At which biaxial strain in the (001) plane does the volume per atom of SrF2 (fluorite) come to 15.633 Å³, within 0.030 Å³? Calculations with PBEsol, performed in VASP, are used to answer this. Only the following settings can be evaluated: -2.25, -1.5, -0.75 and 0 %.

At 0 %, the initial run gives 15.988 Å³. With the result too high, the next setting is chosen on the side indicated by physics: stretching a crystal usually gives it more volume. The run at -1.5 % returns 15.693 Å³. As the last step was in the right direction but too small, the setting is advanced to -2.25 %. The result is 15.548 Å³. The search ends without a setting that satisfies the tolerance. Between the adjacent settings -2.25 % and -1.5 % the result crosses 15.633 Å³, but neither value is close enough. Of the two, -1.5 % comes closest with 15.693 Å³. Interpolating linearly, the target would be reached at about -1.81 %.

The runs described above are listed below in the order in which they were made.

| strain (%) | volume per atom (Å³) |
|---|---|
| 0 | 15.988 |
| -1.5 | 15.693 |
| -2.25 | 15.548 |